Films with (001) faces: selection by ionisation energy

Among 9 films with (001) faces, a crystal with an ionisation energy of 4.781 eV, to within 0.100 eV, was sought. Candidates were calculated one after another with r2SCAN, using GPAW. The atomic positions and cell shapes were taken from an earlier relaxation with PBE.

The following table records the band gap of the candidates, taken from calculations made earlier.

| candidate | crystal structure | film | band gap (eV) |
|---|---|---|---|
| Hg(001) | – | 8 Å, Hg at the surface | 1.486 |
| ScN(001) | rock salt | 6.8 Å | 0.573 |
| CaMgS2(001) | – | 10 Å, Ca at the surface | 3.099 |
| Mg3Si3Se2O7(001) | – | 7 Å, Se at the surface | 1.460 |
| Ge(001) | diamond | 13.0 Å, H-capped | 0.980 |
| GeO2(001) | P4_12_12 | 11.0 Å | 2.563 |
| TiO2(001) | P4_2/mnm | 5.9 Å | 3.097 |
| HfCdO3(001) | C2/m | 7.1 Å | 3.207 |
| SnSe(001) | rock salt | 12.0 Å | 0.712 |

The choice of candidates was guided by earlier results for films with (001) faces, in which the ionisation energy was mostly higher where the band gap was larger.

The search began with GeO2(001), which gave an ionisation energy of 8.501 eV.

To lower the result, a candidate with a smaller band gap was selected, namely ScN(001) (0.573 eV). It gave 3.671 eV.

By a linear estimate from the two latest results, the target corresponds to a band gap of about 1.030 eV. The closest remaining candidate, Ge(001) at 0.980 eV, yielded 4.797 eV.

This result identified the crystal that had been sought, after three runs.